The question here is what pressure brings the basal-plane Drude plasma energy of NiS (NiAs type) to 3.808 eV, within 0.009 eV. Runs with r2SCAN in the unnamed plane-wave code are used to find it. The settings covered by the runs are 0, 5, 10 and 15 GPa. No other settings can be checked with this data.

The first run, at 15 GPa, gives 3.991 eV. The search started at one end of the available settings. That first value is too high, so the remaining candidates all lie on one side, and 10 GPa comes next. Its result is 3.918 eV.

The result came closer to the target but did not reach it, so the search continues to 5 GPa. There the result is 3.858 eV. A straight line through the last two runs reaches the target at about 0.8 GPa. The nearest available setting is 0 GPa, which gives 3.808 eV. This is within the tolerance, and the search ends after four runs.